Which of 14 crystals that contain lead has a shear modulus of 31.32 GPa, within 3.00 GPa? The shear modulus was calculated for one candidate at a time with PBE in the unnamed code.

Values of the formation energy from earlier calculations are available for all candidates and are shown in the table.

| candidate | structure | formation energy (eV/atom) |
|---|---|---|
| Mg2PbSe2S | P-3m1 | -1.016 |
| ZrTiPb2O6 | I4mm | -2.377 |
| PbZrO3 | cubic perovskite | -2.424 |
| PbTiO3 | cubic perovskite | -2.273 |
| WPbO4 | I4_1/amd | -1.922 |
| SnPb3Te4 | Pm-3m | -0.374 |
| CdSnPb4Te6 | P-3m1 | -0.367 |
| Li7Pb2 | Cmmm | -0.316 |
| HfAl2PbO6 | P4/mmm | -2.442 |
| PbSe | rock salt | -0.571 |
| Ca2PbO4 | Pbam | -2.131 |
| BaSrPb2O6 | P4/mmm | -1.607 |
| SnPb2Se3 | P-3m1 | -0.522 |
| Ba2TiPbO6 | P4mm | -2.377 |

Among crystals that contain lead, a higher formation energy has in earlier results mostly gone together with a lower shear modulus, and the search makes use of this.

For PbTiO3, the first candidate, the calculated shear modulus is 91.00 GPa. The next candidate is PbSe, selected for its higher formation energy of -0.571 eV/atom, since the previous value was too high. Its result is 27.25 GPa. The value lies below the target. Mg2PbSe2S, whose formation energy is lower at -1.016 eV/atom, is therefore calculated next and gives 32.21 GPa. This is the crystal that was looked for, and the search concludes after three runs.